At which biaxial strain in the (0001) plane does the density of Zr2SnC (P6_3/mmc) reach 7.04 g/cm³, within 0.01 g/cm³? Calculations with r2SCAN in VASP 6.6.1 answer this question. Calculations can only be run at -1.5, -0.75, 0, +0.75 and +1.5 %.

The search begins at -0.75 %, which gives 7.25 g/cm³.
It is known that stretching a crystal usually lowers its density. As the current value is too high, the next setting is +0.75 %, and it gives 7.12 g/cm³.
A straight line through the last two runs reaches the target at about +1.67 %. The nearest available setting is +1.5 %, which gives 7.04 g/cm³.
Since the result falls within the tolerance of the target, the search ends.